Among 11 films with (100) faces, we seek one whose band gap equals 4.0 eV within 0.2 eV. The band gap is computed with r2SCAN in VASP, for a single candidate per run. The table below lists the mean nearest-neighbour distance of each candidate, known from earlier calculations.

```
candidate      crystal structure    film  mean nearest-neighbour distance (Å)
NiRuMo(100)                 C2/m   9.3 Å                               2.4718
ZrCuSiP(100)              P4/nmm   7.1 Å                               2.4180
CrP2(100)                   C2/m  14.1 Å                               2.3011
LaCuSO(100)               P4/nmm   3.9 Å                               2.2797
YSc4N5(100)                 C2/m  18.6 Å                               2.1749
Ta2ZnO6(100)            P4_2/mnm   4.7 Å                               1.8714
Ga2SeS(100)               Pmn2_1   9.3 Å                               2.3134
CsCrCl3(100)                C2/m  18.6 Å                               2.6360
CaSO4(100)                  Cmcm  10.5 Å                               1.6204
SrPd2As2(100)             I4/mmm   6.5 Å                               2.6244
Mg2Ge3O8(100)               C2/m   9.7 Å                               1.8833
```

Among films with (100) faces, a larger mean nearest-neighbour distance mostly goes with a smaller band gap, as earlier results show. We use this to choose which candidate to calculate.

For LaCuSO(100), the first candidate, the band gap is 1.6 eV. The value falls short of the target. A candidate with a smaller mean nearest-neighbour distance is Ta2ZnO6(100) (1.8714 Å), and its result is 3.9 eV. This is within tolerance: Ta2ZnO6(100), with 3.9 eV (target 4.0 eV, two runs in total).